**Tuning the biaxial strain in the (110) plane to reach a chosen density in GaP (zinc blende)**

The goal is a density of 4.014 g/cm³ for GaP (zinc blende), within 0.006 g/cm³. We look for the biaxial strain in the (110) plane that gives it. The runs use optB88-vdW in VASP. The catch is that runs exist for -0.5, 0, +0.5 and +1 % and for nothing in between.

The first run is at +1 %. It gives 3.966 g/cm³. The value came out too low. What we know is that stretching a crystal usually lowers its density. So 0 % is the sensible next step. It gives 4.026 g/cm³.

The runs at 0 % and +1 % enclose the target. So +0.5 %, lying between them, comes next. It gives 3.996 g/cm³. The target 4.014 g/cm³ lies between the results for 0 % and +0.5 %. These two are neighbours among the settings. Neither result is within the tolerance. The closest is 0 %, with 4.026 g/cm³. A straight line between the two results reaches the target at about +0.20 %.